Among 16 crystals that contain fluorine, we search for one with a formation energy of -2.984 eV/atom, within 0.100 eV/atom, calculating each candidate in turn with PET-MAD-S 1.6 in UPET 0.3.1.

For each candidate, the table lists the mean atomic mass, which is known beforehand.

| candidate | mean atomic mass (u) |
|---|---|
| KNaGeF6 (F-43m) | 27.6 |
| Cs2InAgClF5 (I4mm) | 61.9 |
| SrZnF4 (P4/mmm) | 38.2 |
| CsRbInAgF6 (F-43m) | 55.5 |
| Ag2PtF6 (P-3m1) | 58.3 |
| Cd2NF (P-3m1) | 64.5 |
| Li2SnF6 (P-31m) | 27.4 |
| NaSnBr2F (P4/mmm) | 64.1 |
| MgHF (half-Heusler) | 14.8 |
| SrLiAlF6 (P312) | 26.2 |
| SrCaF4 (P4/mmm) | 33.9 |
| InHF2 (P4/mmm) | 38.5 |
| RbKAs2F12 (P-1) | 31.4 |
| SnBiF (P-6m2) | 115.6 |
| Na4Br3F (Pm-3m) | 43.8 |
| Au4NF (I-4m2) | 136.8 |

Earlier results for crystals that contain fluorine show that those with a higher mean atomic mass mostly have a higher formation energy as well. This trend guides the choice of candidates.

We begin with RbKAs2F12, which gives -2.667 eV/atom.

Too high. We turn to SrLiAlF6, whose mean atomic mass is lower at 26.2 u, and obtain -3.889 eV/atom.

Since the value lies below the target, we choose KNaGeF6 for its higher mean atomic mass, 27.6 u. Its result is -2.972 eV/atom.

The result meets the target of -2.984 eV/atom, so this crystal is the answer.